## Screening crystals of space group Imm2 that contain cobalt by density

Question: which of the 11 crystals of space group Imm2 that contain cobalt reaches a density of 9.62 g/cm³, within 0.20 g/cm³? It is answered by calculating one candidate at a time with PBEsol in the unnamed plane-wave code. Known in advance is the mean atomic mass of every candidate:

```json
[
  {"candidate": "FeCoNi", "mean atomic mass (u)": 57.82},
  {"candidate": "CoNiIrSi6", "mean atomic mass (u)": 53.15},
  {"candidate": "Ti3Al3CoIr2Ru3", "mean atomic mass (u)": 80.93},
  {"candidate": "Li3CoNi5Ge3", "mean atomic mass (u)": 49.26},
  {"candidate": "Al2Co3GeO8", "mean atomic mass (u)": 30.81},
  {"candidate": "YHfCo11", "mean atomic mass (u)": 70.44},
  {"candidate": "VCoCu", "mean atomic mass (u)": 57.81},
  {"candidate": "CoNiMoSi6", "mean atomic mass (u)": 42.45},
  {"candidate": "KYCoO3", "mean atomic mass (u)": 39.16},
  {"candidate": "Al5CoPd3", "mean atomic mass (u)": 57.01},
  {"candidate": "FeCoTe2", "mean atomic mass (u)": 92.49}
]
```

Among crystals of space group Imm2 that contain cobalt, a higher mean atomic mass has mostly gone with a higher density in earlier results, so the search uses this as a guide.

Starting with Al2Co3GeO8, the result is 5.34 g/cm³. Since the value is too low, the search moves to a higher mean atomic mass. The choice is YHfCo11 (70.44 u), which gives 9.55 g/cm³. Since this result meets the target within the tolerance, this crystal is the answer.